At which biaxial strain in the (0001) plane does the strain normal to the plane of CoRu (P3m1) come to -0.56 %, within 0.10 %? This is answered with calculations using MACE-MPA-0 in MACE 0.3.16. The choice is limited to -2, -1, +1 and +2 %, because runs were possible only at these settings.

A first run at +2 % results in -1.19 %. Up to this point the value was too low. It is known that a crystal that is stretched in a plane usually gets thinner across it, so the search moved to +1 % and obtained -0.58 %. The difference from the target is within the tolerance, and the search was complete after two runs.